For GaSe (single layer) we ask which strain along a shortest lattice vector under uniaxial stress gives a minimum direct gap of 2.453 eV within 0.007 eV. The answer comes from a series of r2SCAN calculations carried out in VASP. The available settings are 0, +0.5, +1 and +1.5 %, and no others can be used for a run.

At 0 %, the starting point, the result is 2.550 eV. The first run used a setting at one end of the range, and its value came out too high. That leaves only settings on one side, so the next run uses +0.5 %, which gives 2.505 eV.

Drawing a straight line through the last two points, we expect the target at about +1.08 %. At +1 %, the nearest setting we can use, the result is 2.456 eV. This is close enough to 2.453 eV, so the search is complete after three runs.